Among 13 crystals of space group I4/mmm that contain palladium, I looked for one with an elastic constant C44 of 131 GPa (within 3 GPa), calculating the candidates one after another with PBEsol in the unnamed code. The candidates and their mean nearest-neighbour distances, as obtained in earlier calculations, are as follows:

```
candidate  mean nearest-neighbour distance (Å)
YPd2Si2                                  2.525
InCuPd2                                  2.721
TaPd8                                    2.709
CuPdSn                                   2.637
TaPd3                                    2.739
AgPdSn                                   2.716
Ti3Pd2                                   2.643
ThAl8Pd4                                 2.662
TaPd2                                    2.725
Pd3Mo                                    2.706
ThPd2Ge2                                 2.632
AlPd8                                    2.700
Fe2PdPt5                                 2.723
```

Among crystals of space group I4/mmm that contain palladium, earlier results indicate that a larger mean nearest-neighbour distance usually goes with a higher elastic constant C44. That trend is used to guide the search.

For the first candidate, AlPd8, the calculated elastic constant C44 is 89 GPa. Being too low, this calls for a candidate with a mean nearest-neighbour distance that is larger. TaPd3, at 2.739 Å, gives 129 GPa. That matches the target of 131 GPa, and the search ends after two runs.